Finding a crystal with a set formation energy among crystals of three elements

One of 9 crystals of three elements is wanted whose formation energy is −0.1871 eV/atom within 0.0400 eV/atom. The formation energy comes from PBE runs in the unnamed code, one crystal per run.

Already available for every candidate is its mean atomic mass:

```
candidate         mean atomic mass (u)
Mn3Fe3O8 (R-3m)                  32.88
MnFePd6 (Fm-3m)                  93.66
NaFe2S4 (P2/m)                   37.56
ZnGa2O4 (spinel)                 38.40
TaNb2N3 (P-6m2)                  68.13
LiAuS (Fddd)                     78.66
InAgO (Cmme)                     79.56
CuAuSn2 (P-6m2)                 124.48
Mn2CoSi (F-43m)                  49.22
```

In earlier results for crystals of three elements, mean atomic masses and formation energies mostly rise together: a higher mean atomic mass, a higher formation energy. The selection follows this trend. First run: Mn3Fe3O8, giving −1.2942 eV/atom. Since that is too low, MnFePd6, with a higher mean atomic mass of 93.66 u, is next. Result: −0.1698 eV/atom. This crystal is the one sought, and the search ends here.